We seek the pressure for which the calculated band gap of SnS2 (P6_3mc) equals 0.632 eV within 0.030 eV. All runs use LDA in PySCF. The crystal structures were relaxed beforehand with r2SCAN+D3(BJ). Only the settings 0, 2, 4, 6 and 8 GPa can be computed.

The first run, at 0 GPa, gives 1.018 eV. An extreme setting was used first, and the value it produced is above the target. Because no setting lies further out, the search proceeds inward to 4 GPa, which gives 0.635 eV. This is within the tolerance, so the search ends.